This section determines, by calculation with PBE+D3(BJ) in VASP, the strain along [100] under uniaxial stress that gives Mo2TeS3 (Imm2) a transverse strain of -0.14 % to within 0.03 %. At settings other than -1.6, -0.8, +0.8 and +1.6 %, no runs could be done.

A first run is made at -1.6 %. It gives 0.29 %. The current result is too high, and a crystal that is stretched in one direction usually shrinks across it. This fixes the side on which the next setting is chosen. At +0.8 % the calculation gives -0.15 %. The deviation from the target is now within the tolerance, and the search is concluded.